**Screening crystals of space group Pm for a given Debye temperature**

To find which of 13 crystals of space group Pm has a Debye temperature within 10.0 K of 317.0 K, I calculated the candidates in turn with PET-OMat-S, using UPET. From earlier calculations, the mean nearest-neighbour distance of each candidate is already known:

| candidate | mean nearest-neighbour distance (Å) |
|---|---|
| AlGaIn4P6 | 2.47 |
| Ge3PbTe2SeS | 2.71 |
| ZrNbNi2 | 2.60 |
| Hf2Nb2CN3 | 2.21 |
| Pd3PtSi4 | 2.45 |
| Zr2NbNiSi4 | 2.49 |
| Al2GaInSe2S4 | 2.35 |
| HfCoIr2Si4 | 2.37 |
| Ni3Sn2BiSb | 2.62 |
| ZnCd2HgS4 | 2.47 |
| AlGa3SbAs3 | 2.51 |
| ZrHfCN | 2.29 |
| Ti3PtSi4 | 2.47 |

The choice was guided by earlier results on crystals of space group Pm: those with a larger mean nearest-neighbour distance mostly have a lower Debye temperature.

The first crystal I calculated was ZrHfCN, which gave 573.1 K. The result exceeded the target, and a candidate with a larger mean nearest-neighbour distance was chosen, ZrNbNi2 at 2.60 Å. This gave 323.5 K. That makes this the crystal I was after, matching 317.0 K closely enough.